Task: find the biaxial strain in the (100) plane at which W4SeS7 (Cm) has a density of 8.465 g/cm³ (tolerance 0.020 g/cm³). Method: PET-OMat-S+D3(BJ), in UPET. The admissible settings are -3.6, -2.4, -1.2 and 0 %, and no others.

Starting at -2.4 %: 8.315 g/cm³. The value so far is too low. Since stretching a crystal usually lowers its density, the next setting is -3.6 %, on the side this indicates. It gives 8.470 g/cm³. That meets the target of 8.465 g/cm³ within the tolerance, so no further run is needed.